Among 16 crystals that contain sulfur, one was sought whose effective hole mass came to 1.40 mₑ, to within 0.08 mₑ. The candidates were calculated one by one with r2SCAN, using VASP. Earlier calculations had already given the band gap for every candidate. These values are collected below.

```
candidate	band gap (eV)
Ge2TeS (Cm)	0.429
CdPbS2 (P-4m2)	1.431
SrAg2S2 (P-3m1)	1.237
MgCd3S4 (Amm2)	1.984
LuVS4 (I4_1/amd)	0.815
ZnHg3S4 (P6_3mc)	0.411
TiSn3Se4S4 (Cm)	0.371
MgZnCd4S6 (P3m1)	1.884
SnPb5Se3S3 (Cm)	0.509
CsAu3S2 (P-3m1)	2.371
GaCuSeS (P-4)	0.924
CsLi3S2 (P-3m1)	3.082
Na2GeS3 (Cmc2_1)	2.939
PbS (P6_3/mmc)	1.728
Zr3HfS8 (P1)	1.042
Mg3Al2S6 (R3)	3.651
```

The selection was guided by earlier results for crystals that contain sulfur, in which the effective hole mass was mostly larger where the band gap was larger. The search began with CsAu3S2, which gave 0.59 mₑ. Too low a value led to Mg3Al2S6, whose band gap of 3.651 eV was larger. The calculation gave 2.12 mₑ. A linear estimate from the last two results placed the target near a band gap of 3.049 eV. The closest remaining candidate was CsLi3S2, with 3.082 eV, which gave 2.53 mₑ. Contrary to the rule of thumb, CsLi3S2 gave a value further from the target. The band gap was thus not the only factor, and the search continued. Since the result was too high, the search moved to Na2GeS3, a crystal with a smaller band gap of 2.939 eV. Its value was 1.36 mₑ. It was thus the crystal that had been looked for, with a result matching the target of 1.40 mₑ.